At which biaxial strain in the (0001) plane does GeBi2I2 (R-3m) reach a density of 7.60 g/cm³, within 0.02 g/cm³? We settle this with PBE+D3(BJ) calculations done in VASP 6.6.1. We can run the calculation at -2.4, -1.2, 0, +1.2 and +2.4 %, but not at settings between these values.

Our first calculation was done at 0 %. It gives 7.38 g/cm³. Our current value was too low. Physics helps here: stretching a crystal usually lowers its density. That fixes the side of the next setting, -1.2 %, and the run there gave 7.48 g/cm³. Taking a straight line through the last two runs, we expect the target near -2.6 %. The run at -2.4 %, the nearest setting available, gives 7.60 g/cm³. This lies close enough to the target value of 7.60 g/cm³, so no further runs are needed.

Here is the full list of runs described in this section, in the order in which they were carried out.

| strain (%) | density (g/cm³) |
|---|---|
| 0 | 7.38 |
| -1.2 | 7.48 |
| -2.4 | 7.60 |